The search seeks, among 11 crystals that contain silicon, one with a minimum optical phonon frequency of 154.21 cm⁻¹ to within 5.00 cm⁻¹, calculating each candidate in turn with GFN1-xTB in tblite 0.8.0. The mean nearest-neighbour distance of each candidate, known from earlier calculations, is listed below.

\begin{tabular}{lrr}
\hline
candidate & structure & mean nearest-neighbour distance (Å) \\
\hline
Si6Ge9Sn & P3m1 & 2.471 \\
SiC7 & P-43m & 1.636 \\
TiSi3C4 & P-4m2 & 1.920 \\
VSi5C6 & P-4m2 & 1.922 \\
SiGeSn & Cm & 2.472 \\
Si3Ge & P-4m2 & 2.432 \\
Si3Ge7 & Cm & 2.467 \\
SiGe3 & R3m & 2.482 \\
SiGe8Sn & Cm & 2.490 \\
Si5Ge & I-4m2 & 2.429 \\
Si5GeSn2 & Pm & 2.430 \\
\hline
\end{tabular}

Earlier results for crystals that contain silicon show that those with a larger mean nearest-neighbour distance mostly have a lower minimum optical phonon frequency, which guides the choice of candidates.

Calculation begins with Si6Ge9Sn, whose minimum optical phonon frequency is 26.56 cm⁻¹.

To raise the result, Si5Ge, with a smaller mean nearest-neighbour distance of 2.429 Å, is calculated next: 95.87 cm⁻¹.

Since the value is too low, VSi5C6 follows, with its smaller mean nearest-neighbour distance of 1.922 Å. The result is 121.51 cm⁻¹.

Too low, so the search turns to a smaller mean nearest-neighbour distance, choosing TiSi3C4 (1.920 Å), which gives 152.13 cm⁻¹.

This crystal meets the criterion, and the search concludes after four runs.